The task was to find the pressure that brought the shortest interatomic distance of PtGe (Pnma) to 2.462 Å, within 0.001 Å. Calculations were done with r2SCAN in the unnamed code. Runs were possible only at 0, 0.3, 0.7, 1.5, 3, 5, 7.5 and 10 GPa.

The search began at 0 GPa, with a result of 2.480 Å. Because pressure usually brings the atoms closer together, and the value so far was too high, we moved to 0.3 GPa. It gave 2.479 Å. A linear estimate from the last two runs put the target near 5.40 GPa, so we ran at 5 GPa, the closest setting available. It gave 2.471 Å. Following a straight line through the previous two runs to about 10.29 GPa, we ran at the nearest setting, 10 GPa, and obtained 2.462 Å. That result lay close enough to the target of 2.462 Å, so no further runs were made.

The table below lists all runs described above, in the order in which they were made.

```
pressure (GPa)  shortest distance (Å)
0                               2.480
0.3                             2.479
5                               2.471
10                              2.462
```